Which strain along [110] under uniaxial stress gives NaLaTi2O6 (P4/mmm) a band gap of 2.525 eV, within 0.004 eV? Calculations with PBEsol+U in VASP 6.6.1 settle this. We take the structures from an earlier relaxation with r2SCAN. We pick the answer from -1.6, -0.8, 0, +0.8 and +1.6 %, because those are the only settings we can run.

Our first run uses -1.6 % and returns 2.533 eV. Our first run sits at an extreme setting, and its value comes out too high. Only settings on one side remain, so we try 0 % next, which gives 2.511 eV. Fitting a straight line to the last two runs puts the target near -1.02 %. We take -0.8 %, the closest setting, which yields 2.523 eV. With this result inside the tolerance, the search is complete.

Here are all of these runs in one table, in the order we ran them.

```
strain (%),band gap (eV)
-1.6,2.533
0,2.511
-0.8,2.523
```